Finding the strain along [110] under uniaxial stress at which LaLuAl2O6 (I-42m) reaches a target volume per atom

We want to know at which strain along [110] under uniaxial stress the volume per atom of LaLuAl2O6 (I-42m) comes to 10.77 Å³, allowing 0.01 Å³ either way. PBE calculations in the unnamed code will tell us. The settings you can choose from are -2, -1, 0, +1 and +2 %, and nothing in between can be run.

The first run, at 0 %, gives 10.67 Å³.

So far the value is too low. Since stretching a crystal usually gives it more volume, the next run uses +1 %, which gives 10.72 Å³.

Fitting a straight line through the last two runs gives about +2.0 % for the target. The next run is therefore at +2 %, the nearest available setting, and gives 10.77 Å³.

The result is within the tolerance, and the search is finished after three runs.

The table gives the complete set of runs described above, from first to last.

```
strain (%)	volume per atom (Å³)
0	10.67
1	10.72
2	10.77
```